**In-plane stress of TiSnS4 (P-3m1) and the biaxial strain in the (0001) plane required for a given value**

This entry determines, by calculations with SevenNet-0+D3(BJ) in SevenNet, the biaxial strain in the (0001) plane that brings the in-plane stress of TiSnS4 (P-3m1) to -1.4 GPa within 0.2 GPa. Runs can be performed only at -1.6, -0.8, +0.8 and +1.6 %.

The first calculation, at -1.6 %, yields -2.7 GPa.

It is known that more stretching needs more tensile stress. With the current value too low, the appropriate next setting is therefore -0.8 %, giving -1.3 GPa.

The result meets the target within the tolerance, and the search stops here, after two runs.